# On the choice of pressure that gives Sc (hcp) a desired volume per atom

We ask what pressure brings the volume per atom of Sc (hcp) to 25.0 Å³, allowing a deviation of 0.2 Å³. The answer is sought through calculations with PBE in the unnamed code. The calculations, however, can be carried out only at the settings -2, -1, 0, 0.9, 2.1, 4.5, 9, 15, 22.5 and 30 GPa, and the answer must therefore be sought among these values.

Starting at 4.5 GPa, one obtains 22.9 Å³. It is known that pressure lowers the volume per atom. With the current value too low, this fixes the side on which the search must continue, and the run with 0.9 GPa returned 24.2 Å³.

On a linear estimate based on the last two runs the target lies at roughly -1.32 GPa. Of the settings available, -1 GPa comes closest, and there the result is 25.1 Å³. The value is within the tolerance, so the search stops at this point.

For reference, the table below lists every run discussed so far, arranged in the sequence in which each was made.

| pressure (GPa) | volume per atom (Å³) |
|---|---|
| 4.5 | 22.9 |
| 0.9 | 24.2 |
| -1 | 25.1 |